Search over shear strain between [110] and [001] for a chosen mean nearest-neighbour distance in Fe2Co2Ni7Cu (P-4m2)

The aim is to find the shear strain between [110] and [001] at which the mean nearest-neighbour distance of Fe2Co2Ni7Cu (P-4m2) reaches 2.4847 Å, to within 0.0020 Å. The mean nearest-neighbour distance is calculated with MACE-MPA-0 in MACE. Calculations are available only at the following settings: 0, +1.12, +2.25 and +3.38 %.

The search begins at 0 %, which gives 2.4900 Å. The search proceeds to +2.25 % and obtains 2.4709 Å. This follows from the first run, made at the edge of the range, having returned too high a value, which left only one side to explore.

A linear estimate from the last two runs puts the target at about +0.6 %. The closest setting available is +1.12 %, and it gives 2.4809 Å. No setting meets the tolerance. The neighbouring settings 0 % and +1.12 % give results on either side of the target of 2.4847 Å, but neither is close enough. The nearer is +1.12 %, at 2.4809 Å, and linear interpolation between the two places the target at about +0.7 %.